Finding the pressure that gives Si2Ge (Cm) a target mean nearest-neighbour distance

To find the pressure that brings the mean nearest-neighbour distance of Si2Ge (Cm) to 2.355 Å (within 0.002 Å), I ran a series of Tersoff calculations in LAMMPS 22 Jul 2025. I can only run the calculations at 0, 2, 4 and 6 GPa, so the answer has to come from one of those settings.

I started at 0 GPa and got 2.371 Å.

The current value is too high. I went to 4 GPa because pressure usually brings the atoms closer together, and that run returned 2.340 Å.

Fitting a straight line to the last two points puts the target near 2.1 GPa, so I ran the closest available setting, 2 GPa, and got 2.354 Å.

This is close enough to 2.355 Å, so no further runs were needed.